Which of the crystals that contain potassium has the formation energy we want

I used PBEsol in Quantum ESPRESSO 7.5 to find which of 12 crystals that contain potassium reaches a formation energy of -1.642 eV/atom. The tolerance was 0.080 eV/atom, and each run covered one candidate.

Here is the volume per atom of each candidate, taken from earlier calculations.

| candidate | volume per atom (Å³) |
|---|---|
| Rb3KH4 (Pm-3m) | 25.002 |
| KHCl2 (I4/mcm) | 22.913 |
| KZr2AlO6 (P4/mmm) | 13.326 |
| KLaBrN (R3m) | 24.652 |
| K2GePbO4 (C2) | 17.415 |
| KScPb2O6 (Amm2) | 15.327 |
| K5Br2Cl3 (R-3m) | 31.912 |
| KNaHgTe2 (P-4m2) | 36.345 |
| K2ClF (P4/mmm) | 25.610 |
| Rb3KBi8 (P-4m2) | 35.751 |
| KCd2BO3F2 (R32) | 19.788 |
| K3AsS4 (I-42m) | 34.738 |

Among crystals that contain potassium, a larger volume per atom mostly goes with a higher formation energy. That is what earlier results show. It guided my choice here.

1. The first candidate is Rb3KH4. Its formation energy comes out as -0.200 eV/atom.
2. Too high, so I picked KZr2AlO6, whose volume per atom is smaller at 13.326 Å³. Its result is -2.402 eV/atom.
3. A straight line through the last two points suggests a volume per atom of about 17.356 Å³. So I took K2GePbO4, at 17.415 Å³, the closest remaining match. That gives -1.603 eV/atom.

This is the one. The search among the crystals stops here.